### A crystal with the wanted mean nearest-neighbour distance among crystals of two elements

This entry follows a search through 16 crystals of two elements for a mean nearest-neighbour distance of 3.0651 Å, within 0.0400 Å. Each candidate is calculated in turn with CHGNet 0.3.0, using the chgnet package. We already have the mean atomic mass for all candidates, as shown here:

<table>
<tr><th>candidate</th><th>mean atomic mass (u)</th></tr>
<tr><td>NbGe (zinc blende)</td><td>83</td></tr>
<tr><td>BaAg5 (P6/mmm)</td><td>113</td></tr>
<tr><td>HfSi (Pnma)</td><td>103</td></tr>
<tr><td>FeIr3 (Cu3Au type)</td><td>158</td></tr>
<tr><td>PdO2 (I4_1/amd)</td><td>46</td></tr>
<tr><td>NiSb2 (Pnnm)</td><td>101</td></tr>
<tr><td>PrHg2 (P6/mmm)</td><td>181</td></tr>
<tr><td>Ta3S2 (Aem2)</td><td>121</td></tr>
<tr><td>ZnSe (P6_3mc)</td><td>72</td></tr>
<tr><td>ZrC2 (P6/mmm)</td><td>38</td></tr>
<tr><td>ScGa (CsCl type)</td><td>57</td></tr>
<tr><td>NiRu (CsCl type)</td><td>80</td></tr>
<tr><td>NiSi (Pnma)</td><td>43</td></tr>
<tr><td>NiCu3 (R-3m)</td><td>62</td></tr>
<tr><td>CrSi (P2_13)</td><td>40</td></tr>
<tr><td>CdTe (zinc blende)</td><td>120</td></tr>
</table>

Among crystals of two elements, a higher mean atomic mass has mostly gone with a larger mean nearest-neighbour distance in earlier results, and the search uses that as a guide.

Starting with PdO2, we get 2.0096 Å. That is too low, so next comes a crystal with a higher mean atomic mass: PrHg2, at 181 u. It gives 3.0764 Å. That matches the target of 3.0651 Å, so the search ends here.